The aim is to find, among 12 crystals of space group R3, a crystal whose band gap is 3.883 eV to within 0.100 eV. Candidates are calculated one after another using TPSS in VASP 6.6.1. The geometries were not optimised in these runs but taken from relaxations performed with PBE. The table below gives the known mean atomic mass for every candidate.

```
candidate,mean atomic mass (u)
Co4SiGe3,60.21
Li2TaNbSe6,76.16
HfZn2PbO6,61.24
ScAlIn2O6,39.76
HfZn2GeO6,47.79
GaIn3O6,51.02
ScAlGa2O6,30.74
LaFe2BiO6,55.56
Ag6BiSbSe6,103.70
HfZn2SiO6,43.33
CrFe3O6,31.55
Mg2TiGeSe6,64.29
```

The selection is guided by a trend seen in earlier results for crystals of space group R3: those with a higher mean atomic mass tend to have a smaller band gap.

The first result, for HfZn2SiO6, is 3.320 eV.

The value lies below the target. Moving to a lower mean atomic mass, the next choice is CrFe3O6 (mean atomic mass: 31.55 u), with the result 0.451 eV.

The result for CrFe3O6 moved away from the target, contrary to the rule of thumb, so mean atomic mass is not all that matters. The search continues. Since the value falls short of the target, the next candidate has a lower mean atomic mass. This is ScAlGa2O6 (30.74 u), which yields 3.927 eV.

This crystal therefore meets the requirement, and the search concludes after three runs.